Using PBEsol in GPAW 26.7.0, we look for the biaxial strain in the (001) plane that gives GaAlAs2 (P-4m2) a maximum zone-centre phonon frequency without LO shift of 372.73 cm⁻¹, within 1.00 cm⁻¹. Calculations are available only at the following settings: -2, -1, 0, +1 and +2 %.

We begin at +2 % and obtain 355.12 cm⁻¹.
The first run used a setting at one end of the available range, and its value came out too low. Only the settings on one side of it therefore remain, and the next is +1 %, which gives 361.13 cm⁻¹.
A linear estimate from the last two runs places the target near -0.9 %. We take the nearest available setting, -1 %, and obtain 373.16 cm⁻¹.
With this result inside the tolerance, the search is complete. It took three runs.